**Picking a crystal from point defects in crystals that contain arsenic by its change in volume per atom**

One of 9 point defects in crystals that contain arsenic is wanted with a change in volume per atom of 0.47 %, within 0.10 %. Candidates are calculated one at a time with rSCAN, using VASP.

Earlier calculations already provide the distance to the site's neighbours of each candidate, listed in the table below.

```
candidate	crystal structure	defect	mean distance to neighbours (Å)
Zr2AlAsTe2	P-4m2	Ga-doped, cell of 24 atoms	2.78
Al4SbAs2P	Pmm2	Se-doped, cell of 32 atoms	2.56
AlTlAsP	P3m1	25% Sn	2.82
LaNi2As2	P4/nmm	25% Si	2.41
ZnSnAsP	Pmm2	Cd-doped, cell of 32 atoms	2.57
MoAs2	C2/m	25% Ta	2.83
RbZn4As3	P4/mmm	25% Ga	2.57
Ga4InAs3P2	R3m	16.7% Bi	2.70
K2SnAs2S6	P-3	16.7% Cl	2.89
```

Among point defects in crystals that contain arsenic, the distance to the site's neighbours and the change in volume per atom tend to rise together in earlier results, so a larger distance to the site's neighbours points to a larger change in volume per atom. This helps decide where to look. The first candidate is K2SnAs2S6 with 16.7% Cl, and its change in volume per atom comes out at 7.36 %. That is too high, so the next candidate should have a smaller distance to the site's neighbours: LaNi2As2 with 25% Si, with 2.41 Å. It gives −1.06 %. That is too low, so the next candidate should have a larger distance to the site's neighbours: Se-doped Al4SbAs2P, with 2.56 Å. It gives 0.59 %. The search closes here with nothing found. The results so far, read together with the rule that guided each choice, place the wanted distance to the site's neighbours between 2.41 Å and 2.56 Å. No candidate left to try lies in that range, and the closest any result came was Se-doped Al4SbAs2P's 0.59 %.